Which of 17 bismuth-doped crystals has a change in volume per atom of 5.07 %, within 0.20 %? The change in volume per atom is calculated with r2SCAN in VASP, one candidate at a time. The table below gives the distance to the site's neighbours of every candidate. These values come from earlier calculations.

| candidate | crystal structure | defect | mean distance to neighbours (Å) |
|---|---|---|---|
| CdHg2Te3 | P3m1 | Bi-doped, cell of 24 atoms | 2.846 |
| Zr2Hf2CN3 | P3m1 | Bi-doped, cell of 32 atoms | 2.454 |
| Ta2NbN3 | P-62m | Bi-doped, cell of 36 atoms | 2.380 |
| Pb6Te5Se | P-3m1 | Bi-doped, cell of 36 atoms | 3.105 |
| Rb2SnCl6 | Fm-3m | Bi-doped, cell of 36 atoms | 2.599 |
| AlAs | zinc blende | Bi-doped, cell of 54 atoms | 2.638 |
| Cu3AsSe4 | I-42m | Bi-doped, cell of 32 atoms | 2.716 |
| La2SnS5 | Pbam | Bi-doped, cell of 32 atoms | 2.766 |
| WO3 | P4/ncc | Bi-doped, cell of 32 atoms | 2.055 |
| GeO2 | P4_2/mnm | Bi-doped, cell of 24 atoms | 2.131 |
| Al2CdSnO6 | P-3m1 | Bi-doped, cell of 40 atoms | 2.327 |
| NbO | Pm-3m | Bi-doped, cell of 24 atoms | 2.310 |
| Ge3N4 | P6_3/m | Bi-doped, cell of 28 atoms | 2.143 |
| Si4GeSn2C5 | Pm | Bi-doped, cell of 24 atoms | 2.562 |
| K2SnAs2 | Ibam | Bi-doped, cell of 30 atoms | 2.801 |
| K2BaMgP2O8 | P-3m1 | Bi-doped, cell of 42 atoms | 1.969 |
| TaNbVN3 | R3 | Bi-doped, cell of 24 atoms | 2.394 |

In earlier results for bismuth-doped crystals, the distance to the site's neighbours and the change in volume per atom mostly move in opposite directions. A larger distance to the site's neighbours thus points to a smaller change in volume per atom. This guides the choice.

First comes Bi-doped K2SnAs2. Its result is 1.38 %.

Too low. The next candidate should have a smaller distance to the site's neighbours. Bi-doped Al2CdSnO6, at 2.327 Å, gives −2.87 %.

The result for Bi-doped Al2CdSnO6 moved away from the target. This goes against the rule of thumb. So the distance to the site's neighbours is not all that counts. The search goes on. Since the result is too low, Bi-doped K2BaMgP2O8 comes next. Its distance to the site's neighbours of 1.969 Å is smaller. The calculation gives 5.02 %.

The crystal matches the target within the tolerance. The search ends.